Our aim was to find a candidate among 12 crystals with the rock-salt structure with a lattice parameter a within 0.07 Å of 4.28 Å. The calculations were done one crystal at a time in the unnamed code with rVV10. The table below lists the mean atomic mass of each candidate, which we already know.

| candidate | mean atomic mass (u) |
|---|---|
| GeTe | 100 |
| ZrN | 53 |
| CsF | 76 |
| SrO | 52 |
| SiC | 20 |
| MgSe | 52 |
| GeS | 52 |
| PbTe | 167 |
| GeSe | 76 |
| ZnS | 49 |
| NiO | 37 |
| NbN | 53 |

For crystals with the rock-salt structure, a higher mean atomic mass usually goes along with a larger lattice parameter a, based on earlier results. This helped us choose the next candidate.

For SiC, our first candidate, we get a lattice parameter a of 4.08 Å. That falls short of the target. Moving to a higher mean atomic mass, we tried NiO at 37 u, which gives 4.25 Å. So this is the crystal we were looking for.